## Locating a specified maximum zone-centre phonon frequency without LO shift among crystals with the rock-salt structure

The task is to find which of 12 crystals with the rock-salt structure has a maximum zone-centre phonon frequency without LO shift of 197.78 cm⁻¹, within 9.00 cm⁻¹. The maximum zone-centre phonon frequency without LO shift is calculated for one candidate at a time with PET-OMAD-S in UPET. Already known for every candidate is the mean atomic mass, listed here:

```json
[
  {"candidate": "InN", "mean atomic mass (u)": 64.41},
  {"candidate": "LiF", "mean atomic mass (u)": 12.97},
  {"candidate": "SnBi", "mean atomic mass (u)": 163.84},
  {"candidate": "CaSe", "mean atomic mass (u)": 59.52},
  {"candidate": "MgSe", "mean atomic mass (u)": 51.64},
  {"candidate": "LiH", "mean atomic mass (u)": 3.97},
  {"candidate": "SrSe", "mean atomic mass (u)": 83.30},
  {"candidate": "LaS", "mean atomic mass (u)": 85.48},
  {"candidate": "PbS", "mean atomic mass (u)": 119.63},
  {"candidate": "BaSe", "mean atomic mass (u)": 108.15},
  {"candidate": "YN", "mean atomic mass (u)": 51.46},
  {"candidate": "AgF", "mean atomic mass (u)": 63.43}
]
```

The choice of candidate follows a trend from earlier results for crystals with the rock-salt structure: where the mean atomic mass is higher, the maximum zone-centre phonon frequency without LO shift is mostly lower.

Calculation of SnBi comes first and gives 64.07 cm⁻¹.

The result is too low, so the next candidate has a lower mean atomic mass: PbS, with 119.63 u. It gives 71.24 cm⁻¹.

With the value too low, SrSe follows, with a lower mean atomic mass of 83.30 u. It yields 135.26 cm⁻¹.

A straight line through the last two results puts the target at a mean atomic mass of about 47.82 u. Of the remaining candidates, YN comes nearest, at 51.46 u, and gives 235.38 cm⁻¹.

The linear estimate from the last two results is a mean atomic mass of about 63.42 u. The closest remaining candidate is AgF, with 63.43 u. It gives 200.00 cm⁻¹.

With this value inside the tolerance, the crystal is the one sought, and the workflow finishes after five runs.